Worked example: which of the crystals of space group C2/m has the wanted shear modulus

Exercise: search 11 crystals of space group C2/m for a shear modulus of 22.6 GPa. The tolerance is 5.0 GPa. We calculate one candidate at a time with PET-OMAD-S in UPET 0.3.1.

Earlier calculations provide one number per candidate, the volume per atom. The table shows them.

| candidate | volume per atom (Å³) |
|---|---|
| K4AlAgSn2 | 34.3 |
| Ta3Nb2C5 | 11.0 |
| AlGaO3 | 10.1 |
| Zr2Hf2CN3 | 11.8 |
| CdSn5S6 | 23.0 |
| Ge4SnSe4S | 21.9 |
| Hf3Ti2TaN6 | 10.6 |
| ZrTa3C4 | 11.3 |
| BaSrPd4P4 | 17.8 |
| Ba3Ge7Pb2 | 26.4 |
| HfMo3N4 | 10.3 |

Earlier results for crystals of space group C2/m show a trend. Those with a larger volume per atom mostly have a lower shear modulus. We use this to guide the choice.

A first calculation for K4AlAgSn2 yields a shear modulus of 8.3 GPa. The last result lies below the target. We pick Ba3Ge7Pb2, since its volume per atom of 26.4 Å³ is smaller. Its result is 18.9 GPa. This lies within the tolerance. The search therefore stops at this crystal.